The target is a volume per atom of 46.1 Å³, within 1.0 Å³, among 13 crystals that contain caesium. We evaluate the candidates singly with PBEsol in GPAW 26.7.0. The following table lists the mean atomic mass, known beforehand for every candidate.

```
candidate               mean atomic mass (u)
CsNaICl (P4/mmm)                          80
CsCdI2Br (C2)                            116
Cs2LiGaCl6 (Fm-3m)                        56
CsHfSb (P4/nmm)                          144
Cs2GeF6 (Fm-3m)                           50
CsAgGe2Cl6 (P4/mmm)                       60
CsYO2 (P6_3/mmc)                          63
Cs3Sb (Fm-3m)                            130
Cs2TiCu2Se4 (P4_2/mcm)                    84
CsAg2Cl3 (Cmcm)                           76
Cs3RbAg2Bi2F12 (P-4m2)                    67
Cs2NaInF6 (Fm-3m)                         52
Cs4HfTiCl12 (R-3m)                        66
```

The choice follows a trend in earlier results for crystals that contain caesium: a higher mean atomic mass usually comes with a larger volume per atom. We begin with Cs2TiCu2Se4, which gives 26.4 Å³. Since the value lies below the target, we choose a higher mean atomic mass and calculate Cs3Sb (130 u), which gives 46.1 Å³. This crystal meets 46.1 Å³, and the search concludes.